The question addressed here is at which pressure the lattice parameter a of Mn2Ni2N (Cmmm) reaches 6.143 Å, within 0.004 Å, and calculations with MACE 0.3.16 at the MACE-MPA-0 level are used to answer it. It should be kept in mind that the available settings are limited to 0, 3, 6 and 12 GPa.

A calculation at 0 GPa provides the starting value of 6.169 Å. The result so far was too high, and since pressure usually shortens the lattice parameters, the next run used 3 GPa, which gave 6.141 Å. This value is within the tolerance of the target, so no further runs were needed, and the search was complete after two runs. Interpolated between the runs, the setting for a value of precisely 6.143 Å is about 2.79 GPa.